### Searching among crystals that contain oxygen for a target effective electron mass

The question in this section is which of 8 crystals that contain oxygen has an effective electron mass of 1.190 mₑ, to within 0.100 mₑ. The effective electron mass was calculated one candidate at a time with r2SCAN+rVV10 in the unnamed code. The geometries come from an earlier relaxation with r2SCAN.

The following table shows the minimum direct gap of each candidate, which was obtained in earlier calculations.

| candidate | structure | minimum direct gap (eV) |
|---|---|---|
| LaMnPO | P4/nmm | 1.21 |
| LaMnBiO | P4/nmm | 0.93 |
| LaMnAsO | P4/nmm | 1.24 |
| Y4PIO4 | C2/m | 1.10 |
| LaMnSbO | P4/nmm | 1.04 |
| Sr2NiTeO6 | C2/m | 1.65 |
| Si3Sn9O16 | C222 | 1.52 |
| Al2GeO4F2 | Pnma | 5.19 |

Earlier results for crystals that contain oxygen show that those with a larger minimum direct gap mostly have a smaller effective electron mass, and this was used to guide the choice of candidates. The search started with LaMnAsO, giving an effective electron mass of 8.411 mₑ. Since the result is too high, I moved to Al2GeO4F2, whose minimum direct gap is larger at 5.19 eV, and this gives 0.447 mₑ. The result falls short of the target, so Sr2NiTeO6 was chosen for its smaller minimum direct gap (1.65 eV). It gives 1.332 mₑ. The search therefore ended without a match. On the basis of the results so far and the rule guiding the search, the crystal being sought should have a minimum direct gap between 1.65 eV and 5.19 eV, yet none of the untried candidates falls within that range. The closest result was that of Sr2NiTeO6, at 1.332 mₑ.